# Search over share of Sn replaced by Pb for a prescribed volume per atom in SiGeSn (Cm)

Target: a volume per atom of 25.79 Å³ (tolerance 0.08 Å³) for SiGeSn (Cm), adjusted through the share of Sn replaced by Pb. Method: PBEsol, GPAW. Within this data set, the setting takes the values 0, 25, 50, 75 and 100 % only.

The initial calculation at 0 % yields 25.37 Å³.

An end setting was used first and its value is too low. Only one side is left to search, and 50 % comes next, with 26.12 Å³.

A straight line through the last two runs reaches the target at about 28 %. The nearest available setting is 25 %, which gives 25.74 Å³.

This meets the target within the tolerance, so the search terminates.